We search 10 crystals that contain lead for a minimum direct gap of 0.8 eV, allowing 0.1 eV. The minimum direct gap of each candidate is computed separately with PW91 in GPAW. Structures used here come from earlier relaxations with PBE. For every candidate, the mean atomic mass is known beforehand and given below.

```
candidate   structure  mean atomic mass (u)
PbTe        rock salt                 167.4
ZnPdPb2O6          R3                  68.2
SrZrTiPbO6       Pmm2                  53.0
ZnPbTeSe          R3m                 119.8
ZrSnPb2O6       Fm-3m                  72.0
Pb3TeSe2         Immm                 151.2
MgCdPb2O4          Pm                  76.9
HfSnPb2O6       Fm-3m                  80.8
Ca3PbF8          Cmmm                  40.0
HfSnPb2O6        Pmm2                  80.8
```

For crystals that contain lead, earlier results link a higher mean atomic mass to a smaller minimum direct gap in most cases. Candidates are picked with this in mind.

The first result, for HfSnPb2O6 (Fm-3m), is 2.5 eV. Since the value is above the target, we turn to ZnPbTeSe, with a higher mean atomic mass of 119.8 u. It returns 0.9 eV. That meets the target of 0.8 eV within the tolerance. The search ends here, after two runs.